The question here is which of 10 crystals that contain cadmium has a shear modulus of 8.84 GPa, within 1.00 GPa. The shear modulus is calculated with MACE-MPA-0 in MACE 0.3.16, one candidate at a time. Earlier calculations give the volume per atom for every candidate, as listed in the following table.

| candidate | volume per atom (Å³) |
|---|---|
| CdHg4S5 (I-4m2) | 26.974 |
| MgZnCd2Se4 (Pm) | 27.808 |
| CdTeO4 (Pmn2_1) | 15.398 |
| Cs2Cd2I5Br (I4/mmm) | 42.972 |
| Sc2CdSi2O8 (P-3c1) | 14.672 |
| ZnCdSi2O6 (R3) | 10.717 |
| MgZn4Cd3O8 (Pm) | 13.994 |
| CdCoTe2 (P-4m2) | 30.406 |
| Cd2AsI (R-3m) | 28.003 |
| Sr3Cd2O5 (Immm) | 16.655 |

Earlier results for crystals that contain cadmium show that those with a larger volume per atom mostly have a lower shear modulus. This guides the choice of the next candidate.

The first candidate is CdTeO4, and its shear modulus comes out as 16.41 GPa. The result is too high. Following the rule of thumb, we pick Sr3Cd2O5, which has a larger volume per atom of 16.655 Å³, and obtain 37.20 GPa. The result for Sr3Cd2O5 moved away from the target, against the rule of thumb, so the volume per atom is evidently not all that matters. Since the result is too high, we move to CdCoTe2, whose volume per atom of 30.406 Å³ is larger. Its result is 12.98 GPa. This is too high, so we turn to a crystal with a larger volume per atom: Cs2Cd2I5Br, with 42.972 Å³. It gives 8.48 GPa. That settles the search: this crystal is the one that was looked for.